## Searching among crystals that contain arsenic for a given band gap

The question was which of 9 crystals that contain arsenic would reach a band gap of 1.950 eV, to within 0.040 eV. To answer it, the band gap was calculated for one candidate after another with G0W0@LDA, using ABINIT. All crystals had first been relaxed with PBEsol, and these structures were then used for the calculations.

The following table lists the candidates with their mean atomic mass, which did not need to be calculated.

| candidate | structure | mean atomic mass (u) |
|---|---|---|
| KSr2AsBr2 | P-6m2 | 74.84 |
| BAs | wurtzite | 42.87 |
| Mg2AsCl | P3m1 | 39.75 |
| GaAs | wurtzite | 72.32 |
| Al3Sb2As | P3m1 | 66.56 |
| Al2GaSb2As | Cm | 73.69 |
| Ga2AsP | P3m1 | 61.34 |
| Al2SbAs | P3m1 | 62.66 |
| LiZnAs | half-Heusler | 49.08 |

Since earlier results for crystals that contain arsenic mostly paired a higher mean atomic mass with a smaller band gap, this was used to decide which candidate to try.

The first calculation was for Al2SbAs, and the result was 0.670 eV. This was too low, so a crystal with a lower mean atomic mass was chosen next: Mg2AsCl, whose mean atomic mass was 39.75 u. It gave 1.972 eV. This crystal was therefore the one sought, found after two runs.